### Reaching a target basal-plane product of resistivity and mean free path in CoPtO2 (R-3m) by adjusting the biaxial strain in the (0001) plane

Which biaxial strain in the (0001) plane gives CoPtO2 (R-3m) a basal-plane product of resistivity and mean free path of 15.302 ×10⁻¹⁶ Ω m², within 0.050 ×10⁻¹⁶ Ω m²? Calculations with PBEsol, carried out in the unnamed plane-wave code, settle this. The accessible settings are limited to 0, +1.5, +3 and +4.5 %.

The first setting tried is 0 %. It gives 14.377 ×10⁻¹⁶ Ω m².

The opening run, at an outermost setting, returned a value below the target. All remaining candidates lie on one side of it. The search continues with +1.5 %, which gives 14.764 ×10⁻¹⁶ Ω m².

A linear estimate from the last two results points to about +3.6 %. The closest setting that can be used is +3 %. It yields 15.039 ×10⁻¹⁶ Ω m².

The last two runs define a straight line that meets the target at roughly +4.4 %. The setting +4.5 % lies closest to this. It gives 15.281 ×10⁻¹⁶ Ω m².

This result is within the tolerance. No further run is needed.